**Hf3BC2 (I4/mmm): setting the change in volume per atom by pressure**

At what pressure does the change in volume per atom of Hf3BC2 (I4/mmm) reach −3.43 %, within 0.20 %? Calculations with PET-OMAD-S in UPET 0.3.1 answer this. Only a limited set of settings is available. It consists of 4, 8, 12 and 16 GPa.

We start at 16 GPa. The result is −6.66 %. At the end of the range, the first run gave a value that is too low. That leaves settings on one side only. Next is 12 GPa, which gives −5.19 %. Next comes a linear estimate. The last two runs point to about 7.2 GPa. At 8 GPa, the closest setting, the result is −3.52 %. It meets the tolerance. In total the search took three runs.

Below, the same runs are shown as a table, from first to last.

| pressure (GPa) | change in volume (%) |
|---|---|
| 16 | −6.66 |
| 12 | −5.19 |
| 8 | −3.52 |